Take ScTaGe4 (F222). Which share of Ge replaced by Pb gives it a maximum zone-centre vibration frequency of 235.8 cm⁻¹, to within 7.0 cm⁻¹? We'll find out by running PET-OMAD-S in UPET 0.3.1. We can't pick any setting we like. We can run at 25, 50, 75 and 100 %, and only there.

Start with 50 %. It comes out at 254.8 cm⁻¹. The value is too high. To see which way it moves, we need a second run. At 75 % it's 250.4 cm⁻¹. The value moved toward the target but stopped short. So we try 100 %, further along. It gives 216.7 cm⁻¹. Between 75 % and 100 % there is nothing else to try. The target 235.8 cm⁻¹ lies between them, yet both results miss the tolerance. We report 75 %, with 250.4 cm⁻¹, as the closest. A straight line between the two suggests 86 %.